Using PBE+D3(BJ) in VASP, we calculate the in-plane stress of Zn2NCl (R3m) at several settings of the biaxial strain in the (0001) plane, looking for the one that gives 1.741 GPa within 0.400 GPa. Runs are available at -2, -1, +1 and +2 % and at no other settings.

The first run, at -2 %, gives -4.313 GPa. A value that is too low can be corrected with some basic physics: more stretching needs more tensile stress. So we move to -1 %. This gives -2.049 GPa. Drawing a straight line through the last two results, we expect the target near +0.7 %. We run at +1 %, the closest setting we can use, and get 1.869 GPa. This is within the tolerance of the target, so the search ends here after three runs.